Selection of a crystal with a target band gap from crystals that contain aluminium

The target is a band gap of 1.783 eV, within 0.100 eV, among 12 crystals that contain aluminium. The band gap is obtained for one candidate at a time from AM05 calculations in Quantum ESPRESSO. The calculations were performed on structures relaxed beforehand with PBEsol.

The following table gives the mean atomic mass of every candidate, which is known in advance.

| candidate | mean atomic mass (u) |
|---|---|
| AlGa3O6 (R3) | 33.2 |
| Al2GaInN4 (P4/mmm) | 36.8 |
| YAl2GaO6 (R32) | 30.9 |
| TiAlBi2O6 (P4/mmm) | 58.9 |
| AlCuSe2 (Pmn2_1) | 62.1 |
| Sc2AlInN4 (P-4m2) | 36.0 |
| Al6CoPtRh4 (P4/mmm) | 69.0 |
| AlFe6Ge2 (P-62m) | 56.4 |
| AlAgSe2 (I-42d) | 73.2 |
| Al2GaP3 (Cc) | 36.1 |
| Al4Ni3Cu (P4/mmm) | 43.4 |
| MgZnAl4O8 (F-43m) | 23.3 |

Earlier results for crystals that contain aluminium show that those with a higher mean atomic mass mostly have a smaller band gap. This guides the choice of candidates. The first candidate is AlCuSe2, whose band gap comes out as 0.000 eV. This is too low, so a crystal with a lower mean atomic mass is taken next: Al2GaInN4, whose mean atomic mass is 36.8 u. It gives 1.017 eV. The result lies below the target. Moving to a lower mean atomic mass, the next candidate is YAl2GaO6, at 30.9 u, and it gives 2.678 eV. A straight line through the last two results puts the target at a mean atomic mass of about 34.1 u. Of those left, AlGa3O6 comes nearest (33.2 u), and it gives 3.279 eV. Contrary to expectation from the rule of thumb, the result for AlGa3O6 moved away from the target. The mean atomic mass is thus only a partial guide, and the search goes on. As the value exceeds the target, the next candidate is chosen with a higher mean atomic mass. This is Al2GaP3 (36.1 u), which yields 1.512 eV. Since the value is too low, a candidate with a lower mean atomic mass follows, namely Sc2AlInN4 with 36.0 u. The calculation gives 1.741 eV. The result matches the target of 1.783 eV, so this is the crystal that was looked for.